The task: among 9 crystals of space group Pmm2, find a crystal with a longitudinal speed of sound of 3.38 km/s, within 0.20 km/s. UPET with PET-MAD-S 1.6 calculates one candidate after another. The following table shows the mean atomic mass, known in advance for every candidate.

| candidate | mean atomic mass (u) |
|---|---|
| Ba4AlSn3 | 117 |
| AlGaBiSb | 107 |
| HfTiNb2N4 | 59 |
| MgCdSeS | 62 |
| Si3PbC4 | 42 |
| InSbAsP | 86 |
| TlCdAg2 | 133 |
| Ti3Mo5N8 | 46 |
| Mg3Zn5Te8 | 89 |

To choose among the candidates, the search uses what earlier results show for crystals of space group Pmm2, namely that a higher mean atomic mass mostly comes with a lower longitudinal speed of sound.

1. The first candidate, Si3PbC4, gives 7.97 km/s.
2. Since the value is too high, we choose AlGaBiSb, with a higher mean atomic mass of 107 u. The calculation gives 3.74 km/s.
3. From a straight line through the last two results, the target corresponds to a mean atomic mass of about 113 u. Of the crystals left, Ba4AlSn3 (117 u) fits best and returns 3.19 km/s.

So the search ends here, with the crystal it looks for.